Task: find which of 10 crystals that contain cadmium has a volume per atom of 21.27 Å³, within 0.60 Å³. Volume per atom calculated one candidate at a time with PET-OMat-S in UPET 0.3.1. Table of candidates with mean atomic mass, known in advance:

| candidate | structure | mean atomic mass (u) |
|---|---|---|
| Zn3CdS4 | Pm | 55 |
| ZnCdTeSe | P3m1 | 96 |
| CsCdIF2 | Pmmm | 82 |
| Cd7HgSe8 | P3m1 | 101 |
| Cd4TeSe3 | Cm | 102 |
| ZnCdO2 | Pmn2_1 | 52 |
| Cd2Cu2N | P4/mmm | 73 |
| La2CdAu4Ge | R-3m | 156 |
| NbAlCd2S6 | R3 | 54 |
| Cd3PbTe4 | Amm2 | 132 |

Previous results for crystals that contain cadmium: higher mean atomic mass, mostly larger volume per atom. Used to order the candidates.

1. First candidate: Cd7HgSe8. Volume per atom: 30.02 Å³.
2. Above target, so lower mean atomic mass next: Zn3CdS4, mean atomic mass 55 u, gives 21.61 Å³.

That meets the target of 21.27 Å³, so this crystal is the one looked for. Stopped after two runs.